We have 9 crystals of space group I4/mmm, and we want the one whose effective hole mass comes to 0.772 mₑ, give or take 0.060 mₑ. Each candidate gets its own PBEsol calculation in GPAW.

We start from what earlier calculations tell us about the band gap of each candidate:

| candidate | band gap (eV) |
|---|---|
| Cs4Li2GaInCl12 | 0.884 |
| Ba4ZrHfTi2O12 | 2.290 |
| K2Na2H3Cl | 2.515 |
| Cs2SnPbBr2Cl4 | 0.788 |
| Sr2TiO4 | 2.003 |
| Sr2HfO4 | 3.563 |
| Cs2SnPbBr4Cl2 | 0.765 |
| Sr2ZrO4 | 3.183 |
| Ca2ZnN2 | 0.676 |

Among crystals of space group I4/mmm, earlier results show that a larger band gap mostly comes with a larger effective hole mass. This guides which candidate we try next.

1. Our first choice is Sr2HfO4, and we get 1.492 mₑ.
2. The result exceeds the target, so a smaller band gap is needed. Ba4ZrHfTi2O12 has 2.290 eV and gives 1.213 mₑ.
3. The result exceeds the target. The next choice, Cs4Li2GaInCl12, has a smaller band gap of 0.884 eV and gives 1.620 mₑ.
4. Cs4Li2GaInCl12 doesn't follow the rule of thumb, since its result lies further from the target. So there is more to it than the band gap. Since the result is too high, Ca2ZnN2 comes next. Its band gap of 0.676 eV is smaller. The calculation gives 0.773 mₑ.

So this crystal is the one we wanted, and we are done.